The question for NbAg3S4 (P-43m) is at which share of S replaced by Te its lattice parameter a reaches 6.001 Å, within 0.010 Å. We answer it with PBEsol calculations in VASP. It is worth keeping in mind that the runs are limited to a fixed set of settings, namely 0, 25, 50 and 75 %.

The search begins at 50 %, where the value is 6.099 Å. That is too high, and a single run does not show which way to move, so a second run follows at 75 %. It gives 6.190 Å. A straight line through the last two runs reaches the target at about 23 %. The nearest setting available is 25 %, which gives 6.002 Å. This is within the tolerance of the target, so the search ends here.